**Searching crystals that contain aluminium for a target effective electron mass**

The task is to find which of 11 crystals that contain aluminium has an effective electron mass of 0.74 mₑ, to within 0.03 mₑ. We work through the candidates one by one. The calculations use PBE in SIESTA. The structures used here come from an earlier relaxation with PBEsol. The table below lists the band gap of each candidate. These values come from earlier calculations.

| candidate | structure | band gap (eV) |
|---|---|---|
| YAlN2 | P-6m2 | 0.450 |
| Al5B3N8 | Cm | 4.267 |
| Y2ScAlO6 | I4/m | 3.410 |
| AlGa4As4P | Cm | 1.183 |
| AlGa4SbAs4 | Cm | 0.503 |
| Al3In3Sb2As3P | P31m | 0.577 |
| La2ScAlO6 | I4/m | 3.540 |
| LaScAlBiO6 | R3 | 2.934 |
| AlGa2InS6 | R3 | 1.058 |
| Sc2AlGa4InO12 | P1 | 2.664 |
| LiAlO2 | P4_12_12 | 4.727 |

The choice was guided by earlier results for crystals that contain aluminium. In that group, those with a larger band gap mostly have a larger effective electron mass.

For LaScAlBiO6, the first candidate, we get 0.49 mₑ.

The value is too low, so the next crystal needs a larger band gap. We try Al5B3N8 (4.267 eV) and get 0.76 mₑ.

This is within the tolerance. So this crystal is the one, found after two runs.